Which of 10 crystals that contain antimony has a maximum zone-centre phonon frequency without LO shift of 174.2 cm⁻¹, to within 10.0 cm⁻¹? Candidates are calculated one after another with PET-OMat-S in UPET.

Each candidate is listed below with its previously known mean atomic mass.

```
candidate   structure  mean atomic mass (u)
Bi2SbCl          R-3m                 143.8
HgSbS2           R-3m                  96.6
Ga3InSbP3        Pmm2                  67.3
Al5SbAs3P         R3m                  51.2
InB2Sb3          Imm2                  83.6
Al2GaSb2As       P3m1                  73.7
Sr2SbCl          P3m1                  83.1
CuSbTe2           R3m                 110.1
Ga4SbAs2P3        R3m                  64.3
NaHgSb         P4/nmm                 115.1
```

For crystals that contain antimony, previous results show a tendency for the maximum zone-centre phonon frequency without LO shift to be lower where the mean atomic mass is higher. This is used to guide the search. The first candidate is InB2Sb3, whose maximum zone-centre phonon frequency without LO shift comes out as 528.7 cm⁻¹. With the value too high, Bi2SbCl is chosen next for its higher mean atomic mass of 143.8 u. The calculation returns 130.9 cm⁻¹. This lies below the target. With its lower mean atomic mass of 115.1 u, NaHgSb is calculated next and gives 145.2 cm⁻¹. With the value too low, CuSbTe2 is chosen next for its lower mean atomic mass of 110.1 u. The calculation returns 180.5 cm⁻¹. With this result inside the tolerance, the crystal sought has been found after four runs.